# Matching a target effective hole mass within a set of crystals of four elements

The aim of this numerical experiment is to find, among 16 crystals of four elements, one whose effective hole mass is 1.015 mₑ within 0.070 mₑ. The effective hole mass is calculated with r2SCAN+rVV10 in the unnamed code, one candidate at a time. The geometries entering the calculations had been obtained earlier by relaxation with PBEsol. The table below gives, for each candidate, the band gap obtained in earlier calculations.

| candidate | band gap (eV) |
|---|---|
| MgCdSeS (Pmm2) | 2.18 |
| BaHfAl2O6 (P4/mmm) | 2.54 |
| ZnHgPb2S4 (Cm) | 0.90 |
| Al2GaIn2P5 (R3m) | 1.51 |
| Pb8Te4Se3S (R-3m) | 0.67 |
| Al2GaB2P5 (R3m) | 0.94 |
| La2ScAlO6 (P4/mmm) | 3.39 |
| TaVAl2O8 (Cm) | 2.54 |
| HfSi4CN8 (Pm) | 2.03 |
| Sr2TiGeO6 (P-3m1) | 2.91 |
| Zr2TiPb3O9 (Amm2) | 3.05 |
| BaSc2HfO6 (P4/mmm) | 1.95 |
| Mg2ZnHgS4 (Cm) | 1.60 |
| Sc3Ga2InN6 (Cm) | 1.80 |
| La2ScInO6 (P2_1/c) | 4.84 |
| Si3GePbC5 (R3m) | 0.38 |

Earlier results for crystals of four elements show that those with a larger band gap mostly also have a larger effective hole mass, and this guides the choice of the next candidate.

We begin with Al2GaB2P5, and the calculation gives 0.324 mₑ. Because the last result is too low, we move to BaSc2HfO6, whose band gap of 1.95 eV is larger. The calculation yields 1.055 mₑ. With this value inside the tolerance, the crystal sought has been found, and the search ends after two runs.